Among 11 crystals that contain zinc, we look for one with an effective electron mass of 0.49 mₑ ± 0.01 mₑ. Candidates are calculated one by one with PBE in VASP 6.6.1. Known band gaps from earlier calculations, one per candidate:

| candidate | band gap (eV) |
|---|---|
| Mg3Zn3Cd2O8 (P3m1) | 0.7 |
| ZnGa4CdO8 (C2/m) | 0.8 |
| Zn2Cd3TeSe4 (Cm) | 0.6 |
| ZnSnO3 (Ibam) | 1.4 |
| MgZn4SeS4 (R3m) | 1.7 |
| ZnHgPb6Te8 (P2/m) | 0.4 |
| MgZnF4 (I4_1/a) | 4.6 |
| MgZnH3F (Cm) | 1.8 |
| Mg3Zn2CdSe6 (P3m1) | 1.2 |
| Mg2Zn3O5 (I-4m2) | 1.5 |
| Mg3ZnCdO5 (P2/m) | 2.0 |

Among crystals that contain zinc, a larger band gap has mostly gone with a larger effective electron mass in earlier results, and the search uses this.

The first candidate is ZnSnO3, with an effective electron mass of 0.29 mₑ.

To raise the value, the next choice has a larger band gap: Mg3ZnCdO5, with 2.0 eV, giving 0.26 mₑ.

The rule of thumb fails for Mg3ZnCdO5, whose result is further from the target. Since the band gap does not tell the whole story, the search continues. To raise the value, the next choice has a larger band gap: MgZnF4, with 4.6 eV, giving 0.50 mₑ.

This is the crystal the search was looking for. It took three runs.